### Selecting one of the crystals of space group P-3m1 by its minimum optical phonon frequency

The aim is to find, among 12 crystals of space group P-3m1, a crystal whose minimum optical phonon frequency is 18.12 cm⁻¹ within 0.50 cm⁻¹. Each candidate is calculated in turn with PBE+D3(BJ) in GPAW.

Previous calculations give the volume per atom of all candidates. They are shown in the following table.

| candidate | volume per atom (Å³) |
|---|---|
| WTeS | 20.562 |
| TiSnS4 | 20.370 |
| ZrHf2Se6 | 24.269 |
| GeSnSe4 | 23.411 |
| HfSnS4 | 22.053 |
| ZrSnS4 | 22.013 |
| Ge2P2Te | 22.598 |
| ZrHfSe4 | 24.262 |
| PtAs2 | 18.078 |
| Al2SeS | 22.938 |
| GaInTe2 | 32.363 |
| MoTeSe | 21.785 |

Earlier results are available for crystals of space group P-3m1. They show that the minimum optical phonon frequency mostly falls as the volume per atom rises, so a larger volume per atom points to a lower minimum optical phonon frequency. This guides the selection.

For Al2SeS, the first candidate, the minimum optical phonon frequency is 24.00 cm⁻¹. Too high a result calls for a larger volume per atom. The candidate ZrHfSe4, at 24.262 Å³, gives 26.56 cm⁻¹. The rule of thumb fails for ZrHfSe4, whose result moved away from the target. The volume per atom does not account for everything. Since the value is too high, ZrHf2Se6 is taken next for its larger volume per atom of 24.269 Å³. The result is 20.82 cm⁻¹. The value lies above the target. The next choice is GaInTe2, with a larger volume per atom of 32.363 Å³. It gives 18.21 cm⁻¹. The result agrees with the target of 18.12 cm⁻¹ within the tolerance. This crystal is the one looked for.